The question here is which of 9 crystals that contain zirconium has a Fermi velocity of 2.465 ×10⁵ m/s to within 0.200 ×10⁵ m/s. We calculate the Fermi velocity candidate by candidate with rSCAN, using GPAW 26.7.0. Before the calculations reported here, each structure was relaxed with PBEsol.

The mean atomic mass is already known for every candidate and is listed below.

| candidate | structure | mean atomic mass (u) |
|---|---|---|
| ZrTiN2 | R-3m | 42 |
| ZrZn2In | P4/mmm | 84 |
| ZrZn2Al | P4/mmm | 62 |
| ZrTa2 | I4/mmm | 151 |
| BaLu2Zr | P-6m2 | 145 |
| ZrZnCu2 | Heusler | 71 |
| ZrAu2 | I4/mmm | 162 |
| ZrN | rock salt | 53 |
| ZrZn2Ga | P4/mmm | 73 |

Earlier results for crystals that contain zirconium show that those with a higher mean atomic mass mostly have a lower Fermi velocity, and we use this to guide the choice among them.

The search starts with ZrTa2, which gives 3.962 ×10⁵ m/s.

To bring the result down, we pick a crystal with a higher mean atomic mass, namely ZrAu2 (162 u), and obtain 2.515 ×10⁵ m/s.

This meets the target of 2.465 ×10⁵ m/s within the tolerance, so the search ends with this crystal.